From a set of 14 crystals of space group P4/mmm, a crystal with a density of 5.75 g/cm³, within 0.30 g/cm³, is to be found by successive PBEsol calculations with VASP 6.6.1.

The table below lists the previously known mean atomic mass of each candidate.

```
candidate  mean atomic mass (u)
CrW2O9                     47.0
Al2Pt                      83.0
BaSrAl8                    44.1
Fe5Ni4Pt                   70.9
LaLuN2                     85.5
K2IBr                      71.2
Au2HgN                    152.1
NaLaMn2O6                  36.8
LaYAl2O6                   37.8
NaTlPb2I6                 140.3
TiAlC2                     24.7
LiGdAg2                    95.0
BaIn2SnO6                  58.2
Ga2CoIr                    97.6
```

Candidates are selected on the basis that, for crystals of space group P4/mmm, earlier results mostly link a higher mean atomic mass with a higher density.

For LaYAl2O6, chosen as the starting candidate, the density is found to be 6.07 g/cm³. The result lies above the target, and the next candidate is therefore NaLaMn2O6, whose mean atomic mass is lower at 36.8 u. A value of 5.73 g/cm³ is obtained. This crystal is therefore the one sought, and the search was ended after two runs.